Among 12 crystals that contain tellurium, one with a minimum direct gap of 1.2 eV, within 0.1 eV, was sought. Each candidate was calculated in turn with PBE+D3(BJ) in VASP 6.6.1. The candidates, with their volume per atom from earlier calculations, were as follows.

| candidate | volume per atom (Å³) |
|---|---|
| CdTe (P3m1) | 39.0 |
| BiSbTe3 (Pmc2_1) | 32.5 |
| Sb2Te2ICl (P3m1) | 32.8 |
| W2TeSe3 (Pmn2_1) | 21.1 |
| Bi2TeSe2 (R-3m) | 29.9 |
| MoTeS (P6_3mc) | 20.3 |
| Mg2TeS (P3m1) | 27.1 |
| ZnCdTeSe (P3m1) | 28.5 |
| GaIn5Te3Se3 (Cm) | 31.5 |
| ScSbTeSe2 (P2/m) | 26.8 |
| Y2TeSeO (R3m) | 22.4 |
| InTe (P6_3/mmc) | 35.4 |

Earlier results for crystals that contain tellurium showed that those with a larger volume per atom mostly had a smaller minimum direct gap. This guided the choice of candidates.

The first candidate was BiSbTe3, with a minimum direct gap of 0.4 eV. Since the value fell short of the target, W2TeSe3, with its smaller volume per atom of 21.1 Å³, was taken next, giving 0.9 eV. This was too low, so a crystal with a smaller volume per atom came next: MoTeS, whose volume per atom was 20.3 Å³. It gave 1.3 eV. This was the crystal that was sought, and the search stopped after three runs.